The question here is which of 11 films with (100) faces that contain tin has an electron affinity of 3.521 eV, within 0.090 eV. The electron affinity is calculated for one candidate at a time with r2SCAN in the unnamed code. For each candidate, the band gap is already known from earlier calculations and is given in the following table.

| candidate | crystal structure | film | band gap (eV) |
|---|---|---|---|
| GeSn2C(100) | Pmn2_1 | 7.8 Å | 0.452 |
| Mg2SnO4(100) | Pbam | 10.4 Å | 2.449 |
| Ag2SnSeS2(100) | Cmc2_1 | 18.3 Å | 0.905 |
| Si3SnF(100) | – | 13 Å, H-capped, F at the surface | 0.940 |
| Cu2SnTe3(100) | Imm2 | 4.3 Å | 0.459 |
| IrSnSe(100) | P2_1/c | 11.8 Å | 0.284 |
| Zn2GeSnAs4(100) | I-4 | 5.7 Å | 0.240 |
| Ca2SnO4(100) | Pbam | 5.7 Å | 1.998 |
| Si3Sn(100) | C2/m | 6.6 Å, H-capped | 1.404 |
| Ba6Sn3Pb3Se4O14(100) | – | 9 Å, Se at the surface | 0.168 |
| Sr2ZrSnO6(100) | P4/mbm | 5.8 Å | 3.402 |

As earlier results for films with (100) faces that contain tin show, those with a larger band gap tend to have a smaller electron affinity, which serves as a guide in choosing candidates.

The first candidate is Zn2GeSnAs4(100), with an electron affinity of 4.869 eV. The result is too high, so the next candidate should have a larger band gap: Si3Sn(100), at 1.404 eV, which gives 3.483 eV. Since the result is close enough to the target of 3.521 eV, this is the crystal sought, found after two runs.